# Finding the biaxial strain in the (0001) plane that gives MoSiC2 (P3m1) a chosen mean nearest-neighbour distance

For MoSiC2 (P3m1), I searched for the biaxial strain in the (0001) plane that gives a mean nearest-neighbour distance of 1.948 Å within 0.002 Å, using calculations with PBE in the unnamed code. Runs were possible only at 0, +0.8, +1.6 and +2.4 %, so I had to choose from these values.

My first run, at 0 %, gave 1.938 Å. Because stretching a crystal usually moves its atoms apart, and my value was too low, I tried +0.8 % next and obtained 1.945 Å.

That step was in the right direction, though not large enough, so I kept going to +1.6 %. There I got 1.953 Å. I found no setting that works. The neighbouring settings +0.8 % and +1.6 % give results on either side of 1.948 Å, yet both are outside the tolerance. Of the two, +0.8 % comes closest with 1.945 Å, and a linear estimate puts the target at about +1.10 %.